The aim here is to find the biaxial strain in the (0001) plane at which TaNbSeS3 (P3m1) has a mean nearest-neighbour distance of 2.4940 Å, within 0.0009 Å, using PBE+D3(BJ) calculations in VASP 6.6.1. The workflow supports runs at the following settings only: -0.8, 0, +0.8 and +1.6 %.

We start at 0 %, which gives 2.4871 Å. Because stretching a crystal usually moves its atoms apart and the current value is too low, the workflow selects +1.6 % as the next setting. It returns 2.4998 Å. A linear estimate from the last two results puts the target at roughly +0.87 %, so the next run is at +0.8 %. It gives 2.4937 Å. The result is close enough to 2.4940 Å, and the search stops here after three runs.